The aim is to find the share of O replaced by S at which the density of WO3 (ReO3 type) equals 5.3 g/cm³ to within 0.1 g/cm³. Calculations were performed with vdW-DF-C09 in SIESTA. Within this data set, the setting takes the values 0, 33.3, 66.7, 83.3 and 100 % only.

At 100 %, the first calculation yields 4.6 g/cm³. An end setting was used first and its value is too low. Only one side is left to search, and 66.7 % comes next, with 5.3 g/cm³. With this result inside the tolerance, the search is complete. It required two runs.